To find a crystal with a maximum zone-centre phonon frequency without LO shift of 1255.32 cm⁻¹ within 9.00 cm⁻¹ among 10 crystals that contain nitrogen, candidates are calculated one after another with PET-MAD-S 1.6+D3(BJ) in UPET 0.3.1. Each candidate comes with a known mean atomic mass, listed here.

```
candidate         mean atomic mass (u)
YSc2InN4 (C2/m)                   43.7
GaAl3N4 (P3m1)                    25.8
Ga3In3Sb2N4 (Cm)                  71.1
YInN2 (R3m)                       57.9
GaAlN2 (P3m1)                     31.2
ScAlN2 (R-3m)                     25.0
B4PN3 (R-3m)                      14.5
YSc3Ga2N6 (Pmm2)                  37.3
Sc4AlN5 (I4/mmm)                  27.7
Ga3In2N5 (I-4m2)                  50.9
```

Earlier results for crystals that contain nitrogen show that those with a higher mean atomic mass mostly have a lower maximum zone-centre phonon frequency without LO shift, and this guides the choice of candidates.

1. Calculation starts with YSc2InN4, whose maximum zone-centre phonon frequency without LO shift comes out at 606.49 cm⁻¹.
2. The value is too low, which points to a lower mean atomic mass. The next candidate, B4PN3 at 14.5 u, gives 1251.36 cm⁻¹.

This crystal meets the target of 1255.32 cm⁻¹, so the search ends after two runs.